Aim: the biaxial strain in the (11-20) plane that brings the density of TaP (WC type) to 11.13 g/cm³, within 0.01 g/cm³. Method: PET-OMat-S in UPET. My calculations are restricted to the settings -2.25, -1.5, -0.75 and 0 %, so I cannot evaluate any value in between.

I begin with a run at -1.5 % and obtain 11.22 g/cm³. The last run left the value too high. Given that stretching a crystal usually lowers its density, the next setting should be 0 %. With it I get 11.04 g/cm³.

Drawing a straight line through the last two runs puts the target at roughly -0.75 %. I take -0.75 %, the nearest available, and get 11.14 g/cm³. This is within the tolerance, so I stop here.